# Dependence of the lattice parameter a of Al2PN (P3m1) on the share of Al replaced by Cd

Which share of Al replaced by Cd brings the lattice parameter a of Al2PN (P3m1) to 3.4461 Å, within 0.0050 Å, was established by successive PBE calculations with Quantum ESPRESSO. Calculations are available only at 0, 5.56, 12.5 and 25 %, so the search is confined to these settings.

The value obtained at 0 %, the starting point, is 3.4892 Å. With the first run placed at one end of the range of settings and its result too high, the remaining candidates all lay on one side, and the following run, at 12.5 %, gave 3.4458 Å. That result falls within the tolerance, which brought the search to an end.